I want to find the biaxial strain in the (0001) plane at which KAlSiO4 (P31c) has a mean nearest-neighbour distance of 1.8367 Å, within 0.0007 Å. For this, I run PET-OMat-S calculations in UPET. The protocol allows runs at -3, -2, -1 and 0 % and at no other settings.

Run 1 is at 0 %. It gives 1.8461 Å. The last run left the value too high. Given that stretching a crystal usually moves its atoms apart, the next setting should be −1 %. With it I get 1.8415 Å. The linear estimate from the last two runs is about −2.0 %. The closest setting is −2 %. It gives 1.8369 Å. The result lies within the tolerance. I end the search after three runs.